The question considered here is which of 10 crystals of space group P312 reaches an elastic constant C44 of 45.55 GPa to within 2.00 GPa. Calculations in VASP with PBEsol address it, candidate by candidate.

Previous calculations have established the mean nearest-neighbour distance of each candidate. The table below presents these values.

```
candidate  mean nearest-neighbour distance (Å)
SrMnWO6                                   1.97
SrMnSO6                                   1.79
GaBiTeO6                                  2.00
BaNaVF6                                   2.05
BaBiAsO6                                  1.99
GaBiSeO6                                  1.90
LiMgAlF6                                  1.86
CdMoSiO6                                  1.86
GaBiSO6                                   1.79
CaBiAsO6                                  1.95
```

Earlier results for crystals of space group P312 show that those with a larger mean nearest-neighbour distance mostly have a lower elastic constant C44. This tendency guides the choice of candidates here.

1. For GaBiSeO6, the first crystal considered, the elastic constant C44 comes out as 74.82 GPa.
2. The result is above the target, which points to a crystal with a larger mean nearest-neighbour distance. For BaNaVF6, with a mean nearest-neighbour distance of 2.05 Å, the value obtained is 30.91 GPa.
3. A linear estimate from the last two results puts the target near a mean nearest-neighbour distance of 2.00 Å. The closest remaining candidate is GaBiTeO6 (2.00 Å), which yields 73.03 GPa.

Judging from the results and the rule that guided the search, the wanted crystal should have a mean nearest-neighbour distance between 2.00 Å and 2.05 Å. Since no untried candidate falls in this range, the search stops at this point. In all, three runs were made. The closest was BaNaVF6, at 30.91 GPa, compared with a target of 45.55 GPa.